### Screening crystals of space group P6/mmm by volume per atom

We want to find, among 13 crystals of space group P6/mmm, one with a volume per atom of 8.601 Å³ give or take 0.700 Å³. Each candidate is calculated in turn using VASP with revTPSS. For every candidate the mean atomic mass is known in advance, as shown here.

```
candidate  mean atomic mass (u)
LaZn3Si2                   65.2
LaGa2                      92.8
YSb2                      110.8
WB2                        68.5
MoB2                       39.2
CdBi2                     176.8
SrGa2                      75.7
Ti                         47.9
ScGa2                      61.5
Zr                         91.2
NbAu2                     162.3
LaIr3Si2                  128.6
LaRu3Si2                   83.0
```

Previous results for crystals of space group P6/mmm show volume per atom mostly increasing with mean atomic mass, so the candidates are chosen with that in mind.

Our first calculation is for LaGa2, with a result of 23.122 Å³. That is too high, so we move to a crystal with a lower mean atomic mass: MoB2, at 39.2 u. It gives 8.684 Å³. That matches 8.601 Å³ within the tolerance, so this crystal is the one, found after two runs.